### Search over biaxial strain in the (100) plane for a target band gap of Ba2ZrSnO6 (P4/mmm)

This search looks for the biaxial strain in the (100) plane that gives Ba2ZrSnO6 (P4/mmm) a band gap of 2.260 eV ± 0.060 eV. The runs are made with PBE in GPAW. The structures were relaxed with PBEsol before these calculations. The available settings are limited to -1.5, 0, +1.5 and +3 %.

A first calculation at +3 % yields 1.793 eV. At the extreme setting of the first run, the value is too low. This leaves settings on one side only. The search moves to 0 %. It gives 2.363 eV. The target is bracketed by the runs at 0 % and +3 %. A run in between, at +1.5 %, gives 2.070 eV. The results for 0 % and +1.5 % lie on either side of 2.260 eV. These are neighbouring settings. Neither falls within the tolerance. The closer result comes from 0 %: 2.363 eV. A straight line between them would reach 2.260 eV near +0.5 %.

The runs, in the order in which they were made, are as follows.

```
strain (%)  band gap (eV)
3                   1.793
0                   2.363
1.5                 2.070
```